# A target lattice parameter a among crystals of space group P3m1 that contain sulfur

Calculations with PW91 in VASP 6.6.1 are run on 10 crystals of space group P3m1 that contain sulfur in turn. The aim is a lattice parameter a of 4.0759 Å. The tolerance is 0.0100 Å. For all candidates, the mean atomic mass is known in advance. It is listed in the following table.

\begin{tabular}{lr}
\hline
candidate & mean atomic mass (u) \\
\hline
MgCdTeS & 74 \\
Mg2Hg2SeS3 & 78 \\
Zn2CdHgS4 & 72 \\
Cd3TeSeS & 96 \\
Mg2Zn4Se5S & 61 \\
Mg2Zn2SeS3 & 44 \\
Zn6Te2Se3S & 76 \\
LaAgSO & 74 \\
Mg3SeS2 & 36 \\
Zn3TeSeS & 72 \\
\hline
\end{tabular}

In earlier results for crystals of space group P3m1 that contain sulfur, the mean atomic mass and the lattice parameter a mostly rise together. Candidates with a higher mean atomic mass are therefore expected to have a larger lattice parameter a. This guides the choice.

The first calculation is for Mg2Hg2SeS3. The lattice parameter a is 4.1952 Å.

Since the value is too high, the next crystal needs a lower mean atomic mass. Mg2Zn4Se5S has a mean atomic mass of 61 u. Its calculated value is 4.0696 Å.

The target of 4.0759 Å is met by this crystal. The search stops after two runs.